## Finding the pressure at which Li2O (antifluorite) has the desired minimum direct gap

For Li2O (antifluorite), the pressure is sought at which the minimum direct gap equals 5.76 eV to within 0.02 eV. The calculations use PBEsol in PySCF. The structures used were those relaxed previously with r2SCAN, a separate method. Runs can be carried out at the following settings only: 0, 1.5, 3, 4.5 and 6 GPa.

Starting at 0 GPa, the result is 5.35 eV.

Since the first run was made at an extreme setting and returned a value that was too low, the search can continue in one direction only. The next run used 1.5 GPa and gave 5.48 eV.

A straight line through the last two runs reaches the target at about 4.7 GPa. The nearest setting available is 4.5 GPa, which gives 5.69 eV.

From a straight line through the last two points, about 5.5 GPa is expected to meet the target. The nearest setting is 6 GPa, and it gives 5.80 eV.

No setting meets the tolerance. The target of 5.76 eV lies between the results for 4.5 GPa and 6 GPa, which are neighbouring settings, but neither result is close enough. The closer of the two is 6 GPa, with 5.80 eV. A straight line between the two results reaches the target at about 5.5 GPa.